## Picking out one of the crystals that contain thorium by its elastic constant C33

Which of 12 crystals that contain thorium has an elastic constant C33 of 475.57 GPa, within 10.00 GPa? To find out, we calculate the elastic constant C33 with PET-MAD-S 1.6 in UPET, one candidate at a time.

The table below lists the volume per atom for each candidate, taken from earlier calculations.

\begin{tabular}{lrr}
\hline
candidate & structure & volume per atom (Å³) \\
\hline
ThRu3B2 & P6/mmm & 13.52 \\
ThBrN & P4/nmm & 21.82 \\
Th3Al2 & P4/mbm & 27.67 \\
ThCd3 & P6\_3/mmc & 24.71 \\
Th2Zn & I4/mcm & 26.70 \\
Th2Al & I4/mcm & 28.27 \\
Th2Sn & I4/mcm & 30.46 \\
ThGeSe & I4/mmm & 24.27 \\
ThLaRu6B4 & P6/mmm & 13.55 \\
ThCu2Si2 & P4/nmm & 16.48 \\
ThNCl & P4/nmm & 19.53 \\
ThZn2 & P6/mmm & 21.53 \\
\hline
\end{tabular}

Among crystals that contain thorium, earlier results show that the elastic constant C33 is mostly lower when the volume per atom is larger. This guided which candidate we tried.

1. Our first choice is ThCu2Si2, with a calculated elastic constant C33 of 171.16 GPa.
2. That lies below the target, so we move to ThRu3B2, which has a smaller volume per atom of 13.52 Å³. The calculation gives 468.82 GPa.

This crystal fulfils the target of 475.57 GPa. It is the one we were looking for, found after two runs.